**Target density among crystals of space group Amm2 that contain tungsten**

Which of 14 crystals of space group Amm2 that contain tungsten has a density of 2.771 g/cm³, within 0.400 g/cm³? Density is calculated for one candidate at a time with PBEsol in VASP. Mean atomic mass is already known for each candidate:

| candidate | mean atomic mass (u) |
|---|---|
| Co4Ir2WMo | 112.5 |
| Nb2CrWN4 | 59.7 |
| In2W2BC | 103.4 |
| CrW2CN2 | 76.6 |
| Al2W2BC | 74.1 |
| AgRu5WMo | 111.6 |
| Mg14GaW | 37.1 |
| Ga2W2BC | 88.3 |
| Nb2PtW | 141.2 |
| TaRuW | 155.3 |
| La4CrWO12 | 54.6 |
| CrWB2 | 64.4 |
| W2MoN3 | 84.3 |
| TaWSi2Ge2 | 94.4 |

Among crystals of space group Amm2 that contain tungsten, a higher mean atomic mass has mostly gone with a higher density in earlier results, and the search uses this.

The first candidate is AgRu5WMo. Its density is 13.137 g/cm³.

The result exceeds the target. The next choice, La4CrWO12, has a lower mean atomic mass of 54.6 u and gives 5.700 g/cm³.

This is too high, so a crystal with a lower mean atomic mass is next: Mg14GaW, with 37.1 u. It gives 2.992 g/cm³.

This crystal is the one that was looked for.